Target: an effective hole mass of 1.28 mₑ ± 0.01 mₑ for MoO3 (single layer). Setting varied: biaxial strain in its plane. Method: PBEsol in Quantum ESPRESSO. Runs are available only at 0, +0.75, +1.5 and +3 %.

The first run, at 0 %, gives 1.18 mₑ. The starting run, at the edge of the range, returned a value below the target. This leaves settings on a single side. The run with +0.75 % follows and yields 1.19 mₑ.

The last step went the right way but not far enough, so the next run is at +3 %. It gives 1.28 mₑ. The search is complete after three runs, since this value is within the tolerance.